The task is to find the biaxial strain in the (0001) plane at which CoCuPt (P3m1) has a density of 14.193 g/cm³. A deviation of 0.030 g/cm³ is allowed. Each run uses PBEsol in GPAW. Only a fixed set of settings is available. These are -1.6, -0.8, 0, +0.8 and +1.6 %.

We start at 0 %. The result is 13.896 g/cm³.

The result so far is too low. We know that stretching a crystal usually lowers its density. So the next run uses -0.8 %. It gives 14.034 g/cm³.

A straight line through the last two runs reaches the target at about -1.72 %. The nearest available setting is -1.6 %. It gives 14.177 g/cm³.

This result matches 14.193 g/cm³ within the tolerance. So the search is complete.